**Pressure as a means of setting the lattice parameter a of Cs2IF (R-3m)**

For Cs2IF (R-3m), the question is which pressure brings the lattice parameter a to 4.5248 Å, within 0.0300 Å. This is answered by calculations with PBE in CP2K. Runs are limited to 0, 1.5, 3, 4.5 and 6 GPa, and no intermediate settings are available.

The initial calculation at 0 GPa yields 4.8506 Å.

So far the value is too high. It is known that pressure usually shortens the lattice parameters. The search therefore moves to 3 GPa, which gives 4.5338 Å. The target value is thus reached within the tolerance, and the search ends at this point.